This example shows how to search 12 films that contain tin for a surface energy of 0.8 J/m², to within 0.1 J/m², by calculating the surface energy of one candidate at a time with r2SCAN in VASP 6.6.1. From earlier calculations we already know the mean nearest-neighbour distance of each candidate:

\begin{tabular}{lrrr}
\hline
candidate & crystal structure & film & mean nearest-neighbour distance (Å) \\
\hline
Sn2TeSe(11-20) & R-3m & 6.5 Å & 2.9454 \\
Sn2Pb3Se4S(11-20) & R3m & 6.4 Å & 2.6899 \\
CuAgAu2Sn2(100) & Immm & 6.0 Å & 2.7027 \\
SnS2(110) & I-42d & 13.6 Å & 2.3679 \\
PtSn(10-10) & NiAs type & 3.6 Å & 2.6528 \\
SnO2(110) & rutile & 13.5 Å & 2.0274 \\
GeSnN2(010) & Ima2 & 11.5 Å & 1.9211 \\
NiAg2Sn(100) & P4/nmm & 8.4 Å & 2.6450 \\
BaAg2SnS4(010) & I222 & 10.7 Å & 2.5156 \\
Ag2PdSn(100) & Pmmn & 4.7 Å & 2.7131 \\
Ge2Sn3(100) & P4/mbm & 4.0 Å & 2.9254 \\
Si2SnN4(010) & P2\_1/m & 7.6 Å & 1.7345 \\
\hline
\end{tabular}

Among films that contain tin, a larger mean nearest-neighbour distance has mostly gone with a lower surface energy in earlier results, and this helps us decide what to try next.

We start with Ge2Sn3(100), whose surface energy comes out as 0.4 J/m². Since the value is too low, we look for a smaller mean nearest-neighbour distance. NiAg2Sn(100) has 2.6450 Å, and its result is 1.0 J/m². A linear estimate from the last two results suggests a mean nearest-neighbour distance of about 2.7385 Å. Among those left, Ag2PdSn(100) is nearest at 2.7131 Å. Its result is 0.8 J/m². That is close enough to the target of 0.8 J/m², so the search ends with this crystal.